The task was to find, by calculation with WC in GPAW 26.7.0, the biaxial strain in its plane at which ZrHf3Se8 (single layer) has a band gap of 0.671 eV within 0.010 eV. I should mention that the geometries were relaxed with PBE before these calculations were done. Keep in mind that we can run it at 0, +0.75, +1.5 and +2.25 %, and at no other setting.

Starting at +1.5 %, the result was 0.591 eV. This is below the target, but a single run doesn't show which way to move. A second run at 0 % gave 0.420 eV. A linear estimate from the last two runs gives about +2.20 %. The next run was therefore at +2.25 %, the nearest available setting, with a result of 0.670 eV. That meets the target within the tolerance, so there was no need to go further. In all, the search used three runs.